This section searches 11 films that contain sulfur for one with a work function of 4.9 eV. A deviation of 0.1 eV is allowed. Each candidate is calculated separately with LDA in CP2K.

We begin with known values. The following table gives the mean nearest-neighbour distance of each candidate from earlier calculations.

| candidate | crystal structure | film | mean nearest-neighbour distance (Å) |
|---|---|---|---|
| CoSbS(100) | Pmn2_1 | 9.1 Å | 2.2219 |
| PbS(110) | rock salt | 10.4 Å | 2.7916 |
| La2Sc3S5(110) | – | 9 Å, La at the surface | 2.5600 |
| TlNi2S2(100) | I4/mmm | 5.6 Å | 2.2758 |
| Cd2SeS(110) | P4/mmm | 8.3 Å | 2.6867 |
| CuS2(001) | Pa-3 | 5.7 Å | 2.1433 |
| TlNi2TeS(101) | – | 7 Å, Te at the surface | 2.3469 |
| Sc3Pb2S5(110) | – | 9 Å, Pb at the surface | 2.5785 |
| NiS(11-20) | R3m | 9.4 Å | 2.1606 |
| Sc3In2S5(110) | – | 9 Å, In at the surface | 2.5578 |
| ScS(110) | – | 9 Å, Sc at the surface | 2.4921 |

We use a trend to guide the search. For films that contain sulfur, earlier results link a larger mean nearest-neighbour distance to a smaller work function in most cases.

The search begins with Sc3Pb2S5(110). Its work function is 3.4 eV.

This is too low. The next choice is CoSbS(100), which has a smaller mean nearest-neighbour distance of 2.2219 Å. Its result is 4.9 eV.

The result lies within the tolerance. This crystal is the answer, found after two runs.